The elastic constant C11 of crystals that contain indium and the search for a target value

The question is which of 10 crystals that contain indium reaches an elastic constant C11 of 79.23 GPa, to within 2.00 GPa. Each candidate is calculated in turn using SG4 in VASP.

For each candidate, the mean nearest-neighbour distance was already available from earlier calculations:

| candidate | mean nearest-neighbour distance (Å) |
|---|---|
| InCdAsTe (R3m) | 2.6661 |
| Ga3InSb4 (P-43m) | 2.6744 |
| Ga2In5Sb7 (R3m) | 2.7453 |
| Ga2In5As7 (R3m) | 2.5525 |
| InO (I4/mmm) | 2.1969 |
| InSb (zinc blende) | 2.8210 |
| InCu2BSe4 (I-4) | 2.2230 |
| InAs (zinc blende) | 2.6345 |
| Ga2In5N7 (R3m) | 2.0596 |
| In4GeSb2Te (I-42m) | 2.7032 |

Earlier results for crystals that contain indium show that those with a larger mean nearest-neighbour distance mostly have a lower elastic constant C11. This was used to guide the choice of the next candidate.

1. The first calculation, for Ga3InSb4, gives 72.92 GPa.
2. The result is below the target, so we choose a crystal with a smaller mean nearest-neighbour distance, namely InAs (2.6345 Å). It gives 78.27 GPa.

This crystal is therefore the one the search was looking for.